**Finding the biaxial strain in the (001) plane that gives Ti3Zn (Pmm2) the wanted density**

We look for the biaxial strain in the (001) plane at which Ti3Zn (Pmm2) has a density of 5.40 g/cm³, within 0.01 g/cm³, and run WC calculations in SIESTA 5.4.2 to find it. We can run the calculations only at -1.5, -0.75, 0, +0.75 and +1.5 %.

The first run, at +1.5 %, gives 5.35 g/cm³.
With the value too low, we turn to +0.75 %, because stretching a crystal usually lowers its density. This run gives 5.40 g/cm³.
This lies within the tolerance, so the search stops here after two runs.